For ZnO (rock salt), the task is to find the pressure at which the longitudinal speed of sound equals 6.928 km/s to within 0.030 km/s. The runs below are PBEsol calculations done in Quantum ESPRESSO 7.5. Calculations are available at 0, 3, 6 and 12 GPa and at no other settings.

The search begins with a run at 3 GPa, which gives 6.525 km/s.

We are below the target, but one run cannot tell us the direction. A second run at 12 GPa gives 6.936 km/s.

With this result close enough to 6.928 km/s, the search ends after two runs.